The task was to identify which of 12 crystals that contain phosphorus has a Debye temperature of 504 K within 9 K. The Debye temperature was computed successively for individual candidates with PET-MAD-S 1.6 in UPET.

The volume per atom of each candidate, known from earlier calculations, is listed in the following table.

| candidate | volume per atom (Å³) |
|---|---|
| AlInSbP (Pm) | 27.279 |
| Ga3In2P5 (R3m) | 22.396 |
| GaIn2As2P (P3m1) | 25.647 |
| GaInP2 (P3m1) | 22.949 |
| Zn2Sn2SbAsP2 (P1) | 25.267 |
| NaMgP (P4/nmm) | 21.234 |
| GaIn3SbP3 (Pm) | 26.431 |
| GaBP2 (R3m) | 15.723 |
| Al3AsP2 (C222) | 21.291 |
| Ga4InAsP4 (R3m) | 21.825 |
| Al3Ga2As3P2 (R3m) | 21.855 |
| Al5In2Sb3AsP3 (Cm) | 25.709 |

The choice of candidates was guided by earlier results for crystals that contain phosphorus, in which a larger volume per atom mostly goes with a lower Debye temperature.

We began with Ga4InAsP4, for which the Debye temperature is 363 K.

To raise the result, we selected a crystal with a smaller volume per atom: GaBP2, at 15.723 Å³. Its calculation yields 610 K.

Since the result is too high, NaMgP, whose volume per atom is larger at 21.234 Å³, was calculated next, giving 505 K.

With the tolerance met, this crystal is identified as the one sought.